Adjustment of share of Se replaced by S to reach the required transverse speed of sound of K2Se (antifluorite)

Objective: find the share of Se replaced by S at which the transverse speed of sound of K2Se (antifluorite) reaches 2.264 km/s, within 0.020 km/s. Method: PBE calculations in VASP. Calculations can be carried out for 0, 25, 50, 75 and 100 % only, and at no other setting.

A first calculation at 25 % returns 2.019 km/s. The result is below the target. A second run at 0 % is needed to see which way to go, and it gives 1.945 km/s.

The last step went in the wrong direction. The next run is at 75 %, on the other side. It gives 2.220 km/s. The step was too small. Going further, to 100 %, gives 2.340 km/s. The results for the adjacent settings 75 % and 100 % enclose 2.264 km/s, yet each lies outside the tolerance. The closest result belongs to 75 % and amounts to 2.220 km/s. Joining the two results by a straight line gives an estimate of about 84 % for the target.